# Locating a wanted formation energy among crystals that contain molybdenum

Among 10 crystals that contain molybdenum, the search is for a crystal with a formation energy of −0.4624 eV/atom, within 0.0200 eV/atom, and the candidates are taken one by one and calculated with SevenNet-0 using SevenNet. As a starting point, the table below collects the volume per atom of each candidate, as obtained in earlier calculations.

| candidate | volume per atom (Å³) |
|---|---|
| HfMo3N4 (P-3m1) | 10.575 |
| TaMoN (P4/nmm) | 12.563 |
| NbMo3 (P4/mmm) | 16.440 |
| Ti2Mo2SiC3 (P6_3/mmc) | 11.761 |
| NiMoSi (half-Heusler) | 14.414 |
| Cr2Mo4CN5 (P3m1) | 9.781 |
| V3Mo2 (R-3m) | 14.377 |
| CuPt2Mo2 (I4mm) | 14.788 |
| TiMoCN (Cm) | 10.945 |
| TaWMoSi6 (Cm) | 14.045 |

For crystals that contain molybdenum, earlier results indicate that a larger volume per atom mostly comes with a higher formation energy. This relation is used to direct the search.

The search begins with TaMoN, whose formation energy comes out as −0.8448 eV/atom. Because the value is below the target, NbMo3 is tried next, since its volume per atom of 16.440 Å³ is larger. It returns −0.1362 eV/atom. Drawing a straight line through the two most recent results places the target near a volume per atom of 14.655 Å³, so CuPt2Mo2, the closest of those left at 14.788 Å³, is calculated next and yields −0.2004 eV/atom. Because the value exceeds the target, TaWMoSi6 is tried next, since its volume per atom of 14.045 Å³ is smaller. It returns −0.4603 eV/atom. It follows that this is the crystal being looked for, found after four runs.